### Screening crystals of two elements for a target basal-plane thermal expansion coefficient at 300 K

I looked for a basal-plane thermal expansion coefficient at 300 K of 5.74 ×10⁻⁶/K, within 0.10 ×10⁻⁶/K, among 8 crystals of two elements. Each candidate was calculated in turn, using LDA in VASP 6.6.1.

The table lists the shear modulus of every candidate. These values come from earlier calculations.

| candidate | structure | shear modulus (GPa) |
|---|---|---|
| SiO2 | rutile | 220.5 |
| NbB2 | P6/mmm | 229.4 |
| BP | wurtzite | 168.3 |
| AlH3 | R-3c | 50.0 |
| IrRu | P4/mmm | 251.2 |
| AlB2 | P6/mmm | 146.7 |
| HfB2 | P6/mmm | 263.5 |
| ZnSe | wurtzite | 30.3 |

Among crystals of two elements, a higher shear modulus mostly goes with a smaller basal-plane thermal expansion coefficient at 300 K. That guides the choice here.

1. The first candidate was NbB2. Its basal-plane thermal expansion coefficient at 300 K came out at 3.04 ×10⁻⁶/K.
2. That is too low, so I picked a crystal with a lower shear modulus: BP, at 168.3 GPa. It gave 2.66 ×10⁻⁶/K.
3. With BP the result moved the wrong way. So shear modulus isn't the only factor. I continued from there. To bring the value up, a crystal with a lower shear modulus is chosen: AlH3, at 50.0 GPa. It gives 10.22 ×10⁻⁶/K.
4. A straight line through the two latest results hits the target at a shear modulus of about 120.1 GPa. The best match left is AlB2, at 146.7 GPa, and it gave 5.66 ×10⁻⁶/K.

That matches 5.74 ×10⁻⁶/K within the tolerance. This is the one. It took four runs.